# Which pressure gives AgBr (rock salt) the minimum direct gap we want?

I want the minimum direct gap of AgBr (rock salt) to come to 2.872 eV, within 0.020 eV, and I search for the pressure that achieves this with PBEsol calculations in VASP. You can choose among 0, 2, 4, 6 and 8 GPa, since these are the settings at which runs can be done.

The first calculation is at 0 GPa. It gives 2.577 eV. Because the first setting was already the last one available in its direction, a value that is too low leaves me with one side to search. I pick 2 GPa and obtain 2.708 eV. According to a linear estimate from the last two runs, about 4.5 GPa should hit the target. The nearest available choice is 4 GPa. It yields 2.832 eV. The last step went the right way but not far enough, so I go further, to 6 GPa. This gives 2.944 eV. The search ends without a match. The target of 2.872 eV lies between the results for 4 GPa and 6 GPa, which are neighbours, yet both miss the tolerance. I report 4 GPa as the closest, with 2.832 eV. Interpolating linearly between the two gives about 4.7 GPa.